# Finding the thickness of a film with (0001) faces that gives ZnSnO3 (R-3) its target minimum direct gap

Task for ZnSnO3 (R-3): tune the thickness of a film with (0001) faces until the minimum direct gap hits 2.43 eV, within 0.04 eV. All runs use PBE in Quantum ESPRESSO. The setup allows runs at 4.8, 9.5, 14.3 and 19.1 Å and at no other settings.

Starting point 19.1 Å. Result: 1.63 eV. Since the first run already uses an extreme setting and its value is too low, the search can only move one way. 14.3 Å is next and gives 1.74 eV. The last step goes the right way but not far enough. We move on to 4.8 Å and get 2.41 eV. This meets the target of 2.43 eV, so no further runs are needed.